For GePb3C2 (P3m1), we want to find the pressure at which the volume per atom comes to 21.346 Å³, within 0.050 Å³. We answer this with calculations using PET-OMAD-S in UPET. Only the following settings are open to us for calculations: 0, 1, 2 and 3 GPa. Any answer must come from one of these.

To start, we run the calculation at 0 GPa. It gives 22.033 Å³. Let us use what we know from physics. The current value is too high, and pressure lowers the volume per atom. That points us toward 1 GPa, and the calculation gives 21.693 Å³. If we draw a straight line through the last two results, it meets the target at roughly 2.0 GPa. We take the closest available setting, 2 GPa, and get 21.370 Å³. This is close enough to the target of 21.346 Å³, so the search ends after three runs.